**A target band gap among crystals that contain nitrogen**

We want to find, among 10 crystals that contain nitrogen, a crystal whose band gap is 3.133 eV, allowing 0.200 eV. The band gap is calculated for one candidate after another with revTPSS in VASP 6.6.1. Before these calculations, the structures had been relaxed with a different method, r2SCAN+D3(BJ). The following table shows the mean atomic mass, which is known for every candidate.

```
candidate,structure,mean atomic mass (u)
AgS2N,Imm2,46
MgSiN2,P-6m2,20
AlB5N6,P-62m,14
CdSiN2,P-6m2,42
InB3P2N2,P2_1/m,30
ScB5N6,P-62m,15
ZnSiN2,P-6m2,30
AlB3P2N2,P2_1/m,19
GaB5N6,P-62m,17
InB5N6,P-62m,21
```

Among crystals that contain nitrogen, a higher mean atomic mass has mostly gone with a smaller band gap in earlier results. We use this to decide which candidate to try.

1. First we calculate InB3P2N2 and obtain 0.000 eV.
2. That is too low, so we turn to a crystal with a lower mean atomic mass: AlB5N6, whose mean atomic mass is 14 u. It gives 4.002 eV.
3. The straight line through the two most recent results meets the target at a mean atomic mass near 17 u. So GaB5N6 is next, at 17 u, and it gives 4.014 eV.
4. The result for GaB5N6 went against the rule of thumb, away from the target. This shows the mean atomic mass is not the whole story, and the search continues. We are above the target, so we move to a higher mean atomic mass and take InB5N6 (21 u). The result is 3.236 eV.

This crystal satisfies the requirement, and we can stop after four runs.